The question was which of 15 films with (001) faces has an electron affinity of 2.219 eV, to within 0.100 eV. I calculated the electron affinity for one candidate at a time with PBE in Quantum ESPRESSO. The candidates' band gaps, from calculations done earlier, are set out in this table:

```
candidate      crystal structure                     film  band gap (eV)
NaSb(001)                 P2_1/c                   16.7 Å            0.7
LuN(001)               rock salt                   11.9 Å            0.3
CaSe(001)              rock salt                    8.9 Å            2.3
CdSb4(001)                P2_1/c                    4.5 Å            0.5
SnTe(001)              rock salt                   12.8 Å            0.5
SnSe(001)              rock salt                    9.0 Å            0.4
BiAsO4(001)               I4_1/a                    5.9 Å            2.6
CsAgCl2(001)                Cmcm                    8.7 Å            2.7
TlCl(001)              rock salt                    6.5 Å            3.4
NaBr(001)              rock salt                   15.1 Å            4.1
NaLuO2(001)             I4_1/amd                   10.1 Å            2.9
NaF(001)               rock salt                    9.4 Å            5.6
ScAlGaN3(001)                  –  13 Å, Ga at the surface            0.4
AgCl(001)              rock salt                    5.6 Å            1.4
PbTe(001)              rock salt                    9.8 Å            0.9
```

I chose candidates with one trend in mind: in earlier results for films with (001) faces, those with a larger band gap tend to have a smaller electron affinity. The search began with AgCl(001), giving 4.429 eV. With the result too high, I turned to NaBr(001), which has a larger band gap (4.1 eV), and obtained 2.252 eV. So the answer is NaBr(001), at 2.252 eV, found in two runs.